At which strain along [001] under uniaxial stress does the mean nearest-neighbour distance of AlRu (CsCl type) reach 2.608 Å, within 0.001 Å? We answer this with PBE calculations in CP2K 2026.2. We can run calculations at -1.6, -0.8, 0, +0.8 and +1.6 %, and at no other settings.

We start at -0.8 %, which gives 2.603 Å. It is well established that stretching a crystal usually moves its atoms apart. With the current value too low, the sensible next choice is 0 %, and it yields 2.606 Å. A linear estimate from the last two results puts the target near +0.53 %. We therefore run at +0.8 %, the closest available setting, and obtain 2.608 Å. This is close enough to the target of 2.608 Å, within the tolerance, and the search ends after three runs.

The following table brings together each of the runs described above, kept in their original order.

| strain (%) | mean nearest-neighbour distance (Å) |
|---|---|
| -0.8 | 2.603 |
| 0 | 2.606 |
| 0.8 | 2.608 |